Which biaxial strain in the (0001) plane brings the volume per atom of MnZnSeS (P3m1) to 23.164 Å³, within 0.040 Å³, was established by successive PBE calculations with GPAW. Only the settings -1.6, -0.8, 0, +0.8 and +1.6 % can be examined, as the runs are restricted to these values.

The search begins at −0.8 %, where the value is 22.724 Å³. Because stretching a crystal usually gives it more volume, a result that is too low points to the side of the range where +0.8 % lies, and the run at that setting gave 23.164 Å³. That result falls within the tolerance, which brought the search to an end.